The question is which of 12 crystals that contain nitrogen has a transverse speed of sound of 5.23 km/s, within 0.10 km/s. I calculated candidates one at a time using PBE in Quantum ESPRESSO. Earlier calculations already give the mean nearest-neighbour distance for all candidates. Here they are:

| candidate | structure | mean nearest-neighbour distance (Å) |
|---|---|---|
| InBiN2 | P4/mmm | 2.47 |
| Li2PbAsN | P4/mmm | 2.31 |
| Hf3NbN4 | Pm-3m | 2.26 |
| Sc3InN4 | Pm-3m | 2.28 |
| MgSiN2 | P3m1 | 1.79 |
| Al3InN4 | P-43m | 1.95 |
| V4CN3 | Pm-3m | 2.06 |
| Ca3GeN | Pm-3m | 2.61 |
| SiGeN2O | P2_1 | 1.71 |
| CrN | rock salt | 2.07 |
| Si3N4 | I-43d | 1.76 |
| Al4P3N | P-43m | 2.14 |

The choice follows a trend seen earlier among crystals that contain nitrogen, where a larger mean nearest-neighbour distance mostly goes with a lower transverse speed of sound.

The first candidate is Sc3InN4, and its transverse speed of sound comes out as 4.94 km/s.

Since the result is below the target, I picked Hf3NbN4, with a smaller mean nearest-neighbour distance of 2.26 Å. Its result is 3.47 km/s.

For Hf3NbN4 the value went the wrong way despite its mean nearest-neighbour distance. The rule of thumb does not hold every time, and I carried on. To bring the value up I chose MgSiN2, with a smaller mean nearest-neighbour distance (1.79 Å). It gives 5.21 km/s.

That is close enough to 5.23 km/s, so the search ends with this crystal.